The task is to find the pressure that gives CsPbCl3 (cubic perovskite) a band gap of 0.86 eV within 0.08 eV. Each run is a PBE calculation in the unnamed code. Calculations can only be done at -2, -1, 0, 0.3, 0.7, 1.5, 3, 5, 7.5 and 10 GPa.

I started at 0 GPa, which gives 2.21 eV. The value is above the target. With a single point the direction is unknown, so I tried −2 GPa next, which gives 2.55 eV. Linearly, the last two runs point to about 7.94 GPa. The nearest setting is 7.5 GPa, and the calculation there gives 1.16 eV. The straight line through the two most recent points crosses the target at about 9.55 GPa. Running at 10 GPa, the nearest option, gives 0.87 eV. With this result inside the tolerance, the search is complete after four runs.